### Searching crystals of three elements for a given volume per atom

Among 12 crystals of three elements I want to find one with a volume per atom of 16.255 Å³, within 0.300 Å³. The volume per atom is computed with PBE in VASP 6.6.1 for one candidate after another. For every candidate the mean atomic mass is known in advance, as the following table shows.

| candidate | structure | mean atomic mass (u) |
|---|---|---|
| Mg3ZnO4 | Pm-3m | 25.29 |
| ZrNbO4 | Pmc2_1 | 41.35 |
| ErFe10Si2 | Immm | 60.14 |
| Sc2AlAs3 | Immm | 56.94 |
| ZnGeS2 | R-3m | 50.53 |
| K2AuBi | Cmcm | 121.04 |
| MgNiF4 | Cmmm | 26.50 |
| ErGa2Ni3 | P-62m | 80.46 |
| Y5InN6 | C2/m | 53.62 |
| Li6NCl3 | I4/m | 16.20 |
| Mg3CdO4 | P3m1 | 31.17 |
| Sr2ZnN2 | I4/mmm | 53.73 |

Earlier results for crystals of three elements show that those with a higher mean atomic mass mostly have a larger volume per atom. I use this to guide my choice.

To begin, I calculate Sr2ZnN2 and obtain a volume per atom of 19.424 Å³. That is too high, so I turn to a crystal with a lower mean atomic mass: ZnGeS2, at 50.53 u. It gives 18.414 Å³. Since the value lies above the target, I choose a crystal with a lower mean atomic mass. This is ZrNbO4 (41.35 u), which gives 11.583 Å³. I was aiming for 16.255 Å³. By the guiding rule and what I have computed, the mean atomic mass of the crystal I am after should lie between 41.35 u and 50.53 u. None of the remaining candidates sits in that interval, so I end the search. The closest was ZnGeS2, at 18.414 Å³.